Which of 10 crystals of space group Pm-3m has a volume per atom of 10.9 Å³, within 0.9 Å³? To find out, I calculated the volume per atom with LDA in VASP 6.6.1 for one candidate after another. For all candidates the mean atomic mass was known beforehand, as listed here.

| candidate | mean atomic mass (u) |
|---|---|
| Sn4TeSe3 | 105 |
| Cu | 64 |
| La3AlSb | 113 |
| W | 184 |
| P | 31 |
| La3AlAs | 104 |
| Au | 197 |
| Ti | 48 |
| Mn | 55 |
| MgNi3C | 42 |

Among crystals of space group Pm-3m, the earlier calculations mostly pair a higher mean atomic mass with a larger volume per atom. I applied this rule only to crystals of space group Pm-3m when choosing the next candidate.

The search began with Cu, which gave a volume per atom of 12.7 Å³. That is too high, so I moved to a crystal with a lower mean atomic mass: Mn, at 55 u. It gave 11.1 Å³. With this result within the tolerance, the search is over after two runs, and this is the crystal I was after.